Screening crystals that contain indium for a target minimum optical phonon frequency

The aim is to find, among 11 crystals that contain indium, a crystal whose minimum optical phonon frequency is within 2 cm⁻¹ of 39 cm⁻¹. Each candidate is calculated in turn with PBEsol in the unnamed plane-wave code. Previously calculated volumes per atom of the candidates are given in the table below.

| candidate | structure | volume per atom (Å³) |
|---|---|---|
| InAu2Sn | P3m1 | 23.19 |
| ScIn3C3 | P-6m2 | 17.48 |
| In2Ni6C | Fm-3m | 11.67 |
| AlIn2SbP2 | Imm2 | 26.42 |
| Ga2InC2 | I4/mmm | 13.25 |
| InCu2Sb | P-6m2 | 18.29 |
| In7AsP6 | Cm | 25.77 |
| LaInCu2 | Heusler | 19.43 |
| Al2Ga3InSb6 | Cm | 29.71 |
| GaIn3SbAs3 | Amm2 | 28.37 |
| Al3GaInAs5 | R3m | 23.82 |

Since earlier results for crystals that contain indium show that a larger volume per atom mostly goes with a lower minimum optical phonon frequency, the choice follows this trend.

For the first candidate, ScIn3C3, the minimum optical phonon frequency is 55 cm⁻¹.

The value exceeds the target, so LaInCu2, with a larger volume per atom of 19.43 Å³, comes next and gives 85 cm⁻¹.

The result for LaInCu2 moved away from the target, against the rule of thumb, so the volume per atom is not all that counts. The search continues. Being too high, the result calls for a larger volume per atom. Al2Ga3InSb6, with 29.71 Å³, gives 40 cm⁻¹.

This is the crystal sought, and the search ends.